For RhRu (P2/m), the biaxial strain in the (010) plane is sought at which the volume per atom equals 14.410 Å³ to within 0.020 Å³. The runs use PBE in SIESTA 5.4.2. Calculations can be done at 0, +0.75, +1.5 and +2.25 % and at no other setting.

The search begins at 0 %, with a result of 13.975 Å³.

It is known that stretching a crystal usually gives it more volume. With the current value too low, the search continues at +0.75 %, which yields 14.116 Å³.

By a linear estimate from the last two runs, the target lies at about +2.31 %. The next run is at +2.25 %, the nearest available setting, and gives 14.413 Å³.

The result lies close enough to 14.410 Å³, so the search stops after three runs.